Search for the biaxial strain in the (001) plane at which BaAl4 (I4/mmm) reaches a target in-plane stress

Runs with SCAN in VASP determine at which biaxial strain in the (001) plane the in-plane stress of BaAl4 (I4/mmm) comes to 0.64 GPa, within 0.20 GPa. No settings other than -1.5, -0.75, +0.75 and +1.5 % are available for runs.

Starting at −0.75 % gives −0.82 GPa. So far the result is too low, and because more stretching needs more tensile stress, the search moves to +0.75 %: 0.73 GPa. This is within the tolerance. The search is complete after two runs. Interpolation between the runs puts exactly 0.64 GPa at about +0.663 %.